For Al2CuAg2Ir (P-4m2), we look for the pressure at which the lattice parameter a comes to 4.39 Å, within 0.01 Å. Each run is a calculation with PBEsol in VASP. Calculations are available only at the following settings: 0, 4, 8, 12 and 16 GPa.

At 8 GPa, the first calculation gives 4.28 Å. The value so far is too low. Since pressure usually shortens the lattice parameters, the next setting should lie on the side this indicates, so we try 4 GPa. It gives 4.33 Å. A linear estimate from the last two runs puts the target at about -0.8 GPa. The nearest setting we can use is 0 GPa, and it gives 4.39 Å. This is within the tolerance of the target, so the search ends here.